Using GPAW 26.7.0 at the PBE level, we searched for the biaxial strain in the (100) plane giving TaNb3C2N2 (C2/m) a volume per atom of 11.14 Å³, within 0.04 Å³. Only 0, +1.5, +3 and +4.5 % can be used as settings for the runs.

At 0 % the result is 11.02 Å³. The current value is too low. As stretching a crystal usually gives it more volume, +3 % is the sensible next step, and it gives 11.40 Å³.

The last two points, joined by a straight line, meet the target at about +0.9 %. We used +1.5 %, the nearest setting, which gives 11.21 Å³. The target of 11.14 Å³ is bracketed by 0 % and +1.5 %, which sit next to each other among the settings. Neither result is within the tolerance. +1.5 % is the nearer, at 11.21 Å³, and a straight line between the two reaches the target at about +0.9 %.

The table below summarises each run in turn, in the order carried out.

```
strain (%),volume per atom (Å³)
0,11.02
3,11.40
1.5,11.21
```